The biaxial strain in the (001) plane at which the mean nearest-neighbour distance of MgSiO3 (Cmcm) equals 1.833 Å within 0.001 Å is sought. Calculations are carried out with HSE06 in VASP. Calculations can be performed only at -3, -2, -1 and 0 %.

The search is started at -2 %, where 1.824 Å is found. So far the result is too low. It is known that stretching a crystal usually moves its atoms apart. The search is therefore moved to -1 %, and 1.833 Å is obtained. This result is accepted as within the tolerance, and the search is concluded.